Calculations with MACE-MPA-0 in MACE are used to find the pressure at which Ba2YCu3O8 (P4/mmm) has a volume per atom of 12.1 Å³, to within 0.1 Å³. At settings other than 0, 2, 4 and 8 GPa, no runs could be done.

At 0 GPa, the first calculation gives 12.9 Å³.
Up to this point the value was too high. It is known that pressure lowers the volume per atom, so the search moved to 4 GPa and obtained 12.5 Å³.
A linear estimate based on the last two runs points to about 8.0 GPa. We therefore run at 8 GPa, the closest available setting, and obtain 12.2 Å³.
The difference from the target is within the tolerance, and the search was complete after three runs.